# Screening crystals that contain chlorine for a target minimum optical phonon frequency

Among 9 crystals that contain chlorine, which one has a minimum optical phonon frequency of 159.5 cm⁻¹? The tolerance is 6.0 cm⁻¹. Candidates are calculated one after another with rev-vdW-DF2 in VASP 6.6.1. For each candidate, the volume per atom is already available from earlier calculations. These values are collected in the following table.

\begin{tabular}{lrr}
\hline
candidate & structure & volume per atom (Å³) \\
\hline
CaCl2 & R-3m & 27.305 \\
La2GeCl2 & R-3m & 30.352 \\
Zn3CdCl8 & R-3m & 22.137 \\
MgCl2 & CdI2 type & 22.065 \\
BiTeCl & P6\_3mc & 33.004 \\
In2BrCl & Amm2 & 30.782 \\
TlCl & Cmcm & 30.179 \\
MgZnCl4 & P-4m2 & 24.906 \\
NiCl2 & R-3m & 19.476 \\
\hline
\end{tabular}

For crystals that contain chlorine, earlier results link the volume per atom and the minimum optical phonon frequency. Where the volume per atom is larger, the minimum optical phonon frequency is mostly lower. This guides the selection.

Candidate one is BiTeCl. Its calculated minimum optical phonon frequency is 20.3 cm⁻¹.

The value is below the target. The next candidate needs a smaller volume per atom. Zn3CdCl8 has 22.137 Å³ and gives 48.0 cm⁻¹.

The target is higher than this result. A candidate with a smaller volume per atom is therefore chosen. NiCl2, at 19.476 Å³, gives 167.9 cm⁻¹.

This is too high. A crystal with a larger volume per atom is next: MgCl2, with 22.065 Å³. It gives 158.6 cm⁻¹.

The tolerance is met by this crystal. The search took four runs in total.